With r2SCAN in VASP 6.6.1, 13 films with (110) faces are calculated one at a time until an electron affinity within 0.10 eV of 2.45 eV is found. Structural relaxation preceded these calculations and was done with LDA. For each candidate, the band gap is already available from previous calculations, as follows.

```
candidate       crystal structure                     film  band gap (eV)
BP(110)                         –    8 Å, P at the surface           0.74
PbSe(110)               rock salt                   19.2 Å           0.33
ScAlN2(110)                P4/mmm                   12.8 Å           1.59
InAlN2(110)                 I-42d                    9.9 Å           1.47
MgZnO2(110)                P4/mmm                   12.6 Å           2.01
Na2S(110)            antifluorite                   20.3 Å           2.97
SiO2(110)                  C222_1                    4.3 Å           6.40
In5Bi2Sb3(110)                  –  11 Å, Bi at the surface           0.72
CsTl2Cl3(110)                   –   8 Å, Tl at the surface           2.80
SrO(110)                rock salt                    5.4 Å           1.49
RbBr(110)               CsCl type                   22.4 Å           4.72
Si6SbN5O3(110)                  –  14 Å, Sb at the surface           0.84
AlSb(110)             zinc blende                   15.2 Å           0.73
```

Among films with (110) faces, earlier calculations indicate that a larger band gap usually goes with a smaller electron affinity, and the search is guided accordingly. The search starts with BP(110), which gives 5.11 eV. Since the value lies above the target, RbBr(110) is chosen for its larger band gap of 4.72 eV. Its result is 0.75 eV. A straight line through the last two results puts the target at a band gap of about 3.17 eV. Of the remaining candidates, Na2S(110) (2.97 eV) comes nearest, and it gives 1.84 eV. Linear estimate from the last two results: a band gap of about 1.99 eV. The closest candidate left is MgZnO2(110), at 2.01 eV, which gives 2.49 eV. That identifies the crystal in question, and the search stops here.